The task is to find out at which biaxial strain in the (001) plane the density of La3Al2FeO9 (P4/mmm) equals 6.76 g/cm³, within 0.01 g/cm³, using calculations with PBEsol in VASP 6.6.1. The available settings are 0, +0.8, +1.6 and +2.4 %, and runs can only be done at these values.

For a start, we try 0 %, which gives 6.87 g/cm³. The value so far is too high. Since stretching a crystal usually lowers its density, the next run uses +0.8 %, and it gives 6.80 g/cm³. With a straight line through the two latest results, we expect the target near +1.26 %. The nearest setting we have is +1.6 %, and there we get 6.73 g/cm³. No setting hits the target of 6.76 g/cm³. It falls between the results for +0.8 % and +1.6 %, which sit next to each other, yet both miss by more than the tolerance. The nearest result comes from +1.6 %: 6.73 g/cm³. Drawing a straight line between the two gives an estimate of about +1.26 %.